This search seeks the biaxial strain in the (010) plane at which the volume per atom of MgTiGeO5 (Amm2) equals 10.99 Å³ within 0.03 Å³, computed with PBEsol in the unnamed plane-wave code. The accessible settings are restricted to -1.2, 0, +1.2 and +2.4 %.

The run at 0 % returns 11.05 Å³.

With the value too high, the next step follows from physics: stretching a crystal usually gives it more volume. Hence −1.2 %, giving 10.91 Å³.

No available setting reaches the target of 10.99 Å³ within tolerance. The results for the neighbours −1.2 % and 0 % lie on either side, with 0 % closest at 11.05 Å³. A straight line between them meets the target at about −0.5 %.